Among 11 films that contain indium, one is sought whose ionisation energy equals 5.998 eV to within 0.070 eV. Calculations with PBE in SIESTA 5.4.2 are made for a single candidate at a time.

Earlier calculations give the following values of mean nearest-neighbour distance for the candidates.

| candidate | crystal structure | film | mean nearest-neighbour distance (Å) |
|---|---|---|---|
| InBi(110) | zinc blende | 4.8 Å | 2.944 |
| GaInN2(11-20) | – | 7 Å, Ga at the surface | 1.965 |
| InTe(100) | I4/mcm | 12.9 Å | 3.043 |
| InP(10-10) | wurtzite | 10.9 Å | 2.556 |
| ScInO3(001) | C2/m | 13.1 Å | 2.102 |
| InCl(001) | – | 9 Å, In at the surface | 2.871 |
| In2Si2O7(110) | C2/m | 10.5 Å | 1.750 |
| Ta3In3Se4O8(001) | – | 8 Å, Se at the surface | 2.114 |
| LaInCu2O4(11-20) | – | 8 Å, In at the surface | 1.944 |
| InSb(110) | zinc blende | 4.7 Å | 2.845 |
| In3Sb2As(100) | I-4m2 | 9.2 Å | 2.786 |

Earlier results for films that contain indium show that those with a larger mean nearest-neighbour distance mostly have a lower ionisation energy, and this guides the choice of candidates.

InP(10-10) is taken first, and its ionisation energy is 5.039 eV.

The value falls short of the target, so the next candidate should have a smaller mean nearest-neighbour distance. ScInO3(001), at 2.102 Å, gives 6.349 eV.

A straight line through the two most recent results gives an estimated mean nearest-neighbour distance of 2.224 Å for the target. Ta3In3Se4O8(001), whose mean nearest-neighbour distance of 2.114 Å is the nearest available, gives 5.962 eV.

This crystal is therefore the one being looked for.